The transverse strain of Cr2Fe2C (P4/mmm) should come to 0.423 %, within 0.040 %. The question is which strain along [001] under uniaxial stress achieves this. Runs with MACE-MPA-0 in MACE 0.3.16 are used to find out. The search is limited to -2, -1, +1 and +2 %. Runs cannot be made at any other setting.

At −1 %, the first calculation gives 0.197 %.

So far the result is too low. Since a crystal that is stretched in one direction usually shrinks across it, the search moves to −2 %. That run gives 0.419 %. The target is met. The search ends here, after two runs.